Target: a mean nearest-neighbour distance of 1.8809 Å for AlB5P6 (P-62m), within 0.0010 Å. Setting: pressure. Method: PBE+D3(BJ) in GPAW. Runs can be done only at 0, 2, 4 and 6 GPa, and at no other settings.

The search opens with a run at 6 GPa. The result is 1.8748 Å. 2 GPa comes next, because the value is too low and pressure usually brings the atoms closer together. This run gives 1.8872 Å. A straight line through the last two runs reaches the target at about 4.0 GPa. The nearest available setting is 4 GPa, which gives 1.8808 Å. Close enough to 1.8809 Å, so no further runs are needed.